The question was at which share of Mo replaced by W the mean nearest-neighbour distance of Mo (bcc) reached 2.7436 Å, within 0.0008 Å. We answered it with r2SCAN calculations in the unnamed plane-wave code. Runs were possible only at 0, 25, 50, 75 and 100 %.

At 50 %, the first run gave 2.7364 Å.
The value lay below the target. One run could not tell us which way to move. At 100 %, we got 2.7438 Å.
This was within the tolerance. The search stopped.
By interpolation, exactly 2.7436 Å corresponded to about 98.6 %.